## Finding the pressure at which BeSe (NiAs type) reaches a set lattice parameter a

The lattice parameter a of BeSe (NiAs type) should reach 3.43 Å within 0.01 Å. The pressure is varied to find the point. Method: r2SCAN, program: the unnamed code. Calculations can be done for 0, 2, 4, 6 and 8 GPa and for no other settings.

At 0 GPa, the first calculation gives 3.51 Å. Pressure usually shortens the lattice parameters. The value so far is too high. So 2 GPa is tried next. It gives 3.49 Å. Drawing a straight line through the two latest runs points to about 8.0 GPa. So the next run is at 8 GPa, which gives 3.43 Å. This is within the tolerance. The search ends here.